This brief records a search for the thickness of a film with (100) faces that brings the density of states near the Fermi level of PdF2 (P4_2/mnm) to 0.906 states/eV per atom, to within 0.009 states/eV per atom, using PBEsol as implemented in GPAW 26.7.0. Calculations are available only at the following settings: 4.8, 7.2, 9.6 and 12 Å.

The search begins at 7.2 Å, which gives 0.793 states/eV per atom. A second run is needed to find the direction, the first value being too low. It is made at 12 Å and gives 0.731 states/eV per atom. The value moved further from the target, so the other side is tried: at 4.8 Å, the value is 0.907 states/eV per atom. This lies within the tolerance, and the search ends here.

For reference, every run from the preceding account is given below in the sequence in which it was made.

| thickness (Å) | DOS within 0.2 eV of the Fermi level (states/eV per atom) |
|---|---|
| 7.2 | 0.793 |
| 12 | 0.731 |
| 4.8 | 0.907 |